# Elastic constant C33 search among crystals that contain phosphorus

Which of 14 crystals that contain phosphorus has an elastic constant C33 of 76.2 GPa within 4.0 GPa? Candidates calculated in turn with PET-OMat-S using UPET 0.3.1.

Earlier calculations give the following mean nearest-neighbour distance for the candidates.

```
candidate          mean nearest-neighbour distance (Å)
TiWPS (P-6m2)                                    2.455
Al2GaSbP2 (P3m1)                                 2.427
Ca4P2O (I4/mmm)                                  2.536
In6Sb3As2P (P3m1)                                2.726
In2CdSnP4 (I-42m)                                2.561
Cs2SnPCl (P-6m2)                                 3.154
Ga7Sb2As2P3 (R3m)                                2.463
Rb4CuPBr3 (P-6m2)                                3.136
Na2PbPN (P4/mmm)                                 2.510
Rb6AsP (P-6m2)                                   3.532
Li2GaPTe (P4/mmm)                                2.567
Ca2SnPI3 (P4/mmm)                                3.094
In5As2P3 (I-4m2)                                 2.608
In3Sb2P (I-4m2)                                  2.748
```

The choice of candidates relies on earlier results for crystals that contain phosphorus, in which a larger mean nearest-neighbour distance has mostly come with a lower elastic constant C33.

First candidate: In2CdSnP4. Elastic constant C33: 83.5 GPa. Above target. The next candidate, In5As2P3, has a larger mean nearest-neighbour distance of 2.608 Å and returns 78.5 GPa. Accepted as the crystal looked for. Total: two runs.